The aim was to find which of 10 crystals of space group Cmmm had a mean nearest-neighbour distance of 2.606 Å, within 0.030 Å. The mean nearest-neighbour distance was calculated for one candidate at a time with LDA in the unnamed code. The mean atomic mass of every candidate was already known and is listed below.

```
candidate  mean atomic mass (u)
TiTaSi2                    71.2
NbSbSe4                    88.4
TiTaO4                     48.8
Al2CuRu                    54.6
Ga2CdAs2                   80.3
NbSbTe4                   120.8
NbSbS4                     57.2
SiGeO4                     27.5
Ga2HgAs2                   98.0
NbSbO4                     46.4
```

In earlier results for crystals of space group Cmmm, those with a higher mean atomic mass mostly also had a larger mean nearest-neighbour distance, and this trend guided the search. The search started from Al2CuRu, which gave 2.498 Å. Since the value was too low, NbSbS4 was calculated next, as its mean atomic mass of 57.2 u was higher. The result was 2.446 Å. Contrary to the rule of thumb, NbSbS4 took the value further from the target. The mean atomic mass alone did not decide the outcome, and the search went on. Being too low, this pointed to a crystal with a higher mean atomic mass. The choice was TiTaSi2, with 71.2 u, and it gave 2.537 Å. A straight line through the last two results put the target at a mean atomic mass of about 81.8 u. Of the crystals left, Ga2CdAs2 came nearest (80.3 u), and it gave 2.620 Å. This was the crystal that had been looked for, and the search ended after four runs.